This search goes through 10 crystals that contain vanadium to find a formation energy of -1.830 eV/atom, within 0.090 eV/atom. One candidate is calculated at a time, using PBEsol in VASP 6.6.1. Known values of the mean nearest-neighbour distance, from earlier calculations, are listed for each candidate below.

| candidate | mean nearest-neighbour distance (Å) |
|---|---|
| Ta3VO10 (Cm) | 1.85 |
| Na3VO4 (I-42m) | 1.94 |
| Ti2NbVN4 (R3m) | 2.09 |
| VMn4Cr2W (R-3m) | 2.41 |
| ZrTiVSi6 (P2) | 2.54 |
| VWO4 (Pc) | 1.92 |
| MgVAs (Fmm2) | 2.55 |
| VW (I4_1/amd) | 2.65 |
| VSiGe (F222) | 2.50 |
| HfV4C3 (P6_3/mmc) | 2.14 |

Among crystals that contain vanadium, a larger mean nearest-neighbour distance mostly goes with a higher formation energy, according to earlier results. The search uses this as a guide. For a start, VWO4 is taken. Its formation energy is -2.257 eV/atom. The result is below the target. A crystal with a larger mean nearest-neighbour distance is next, Ti2NbVN4 at 2.09 Å, and it gives -1.573 eV/atom. Joining the last two results by a straight line suggests a mean nearest-neighbour distance of about 2.03 Å. Na3VO4, at 1.94 Å, is the nearest remaining candidate and gives -2.181 eV/atom. No match was found. Judging by the results so far and the rule behind the search, the mean nearest-neighbour distance of the wanted crystal should lie between 1.94 Å and 2.09 Å. No candidate left to try has a mean nearest-neighbour distance in that interval. The closest was Ti2NbVN4, at -1.573 eV/atom.